### Screening crystals that contain tin by minimum direct gap

We calculate the minimum direct gap of 11 crystals that contain tin one after another, with PBE+D3 in GPAW, until one lands within 0.1 eV of 1.3 eV. From earlier calculations, the candidates have the following volumes per atom:

| candidate | volume per atom (Å³) |
|---|---|
| SnC (P3m1) | 16.128 |
| SnS2 (I-42d) | 27.457 |
| SnSe2 (CdI2 type) | 26.547 |
| Si4SnC5 (I-4) | 11.400 |
| SnSeS (C2/m) | 24.946 |
| SnO2 (I4_1/amd) | 13.888 |
| CsSnI3 (cubic perovskite) | 48.355 |
| SnS2 (P6_3mc) | 23.268 |
| SnS2 (CdI2 type) | 23.262 |
| SnSeS (P2/m) | 24.979 |
| SnSeS (P3m1) | 24.854 |

Earlier results for crystals that contain tin show a trend: as the volume per atom grows, the minimum direct gap mostly falls. This trend steers the choice of the next candidate.

1. For SnO2, the first candidate, the calculation gives 1.9 eV.
2. The result exceeds the target. We move to a larger volume per atom and pick SnSeS (P3m1) (24.854 Å³), which gives 1.3 eV.

This crystal meets the target of 1.3 eV. The search ends after two runs.